# Adjustment of the biaxial strain in the (001) plane to reach a chosen in-plane stress for Sr2ZnWO6 (P2_1/c)

This workflow searches for the biaxial strain in the (001) plane that brings the in-plane stress of Sr2ZnWO6 (P2_1/c) to −2.9 GPa (tolerance 0.4 GPa). Each run is an LDA calculation in VASP. No intermediate settings are available, as runs are limited to -2, -1, +1 and +2 %.

We start at +2 %, which gives 4.0 GPa.
Because more stretching needs more tensile stress and the current value is too high, the workflow selects +1 % as the next setting. It returns 2.1 GPa.
The last two runs, joined by a straight line, point to about −1.6 %. Running at the nearest available setting, −2 %, gives −4.1 GPa.
A linear estimate from the last two results puts the target at roughly −1.4 %, so the next run is at −1 %. It gives −2.1 GPa.
Neither −2 % nor −1 % gives a result within the tolerance, although the target of −2.9 GPa lies between their values and no setting exists between them. The best available is −1 % with −2.1 GPa. By straight-line interpolation, the target would be reached at about −1.4 %.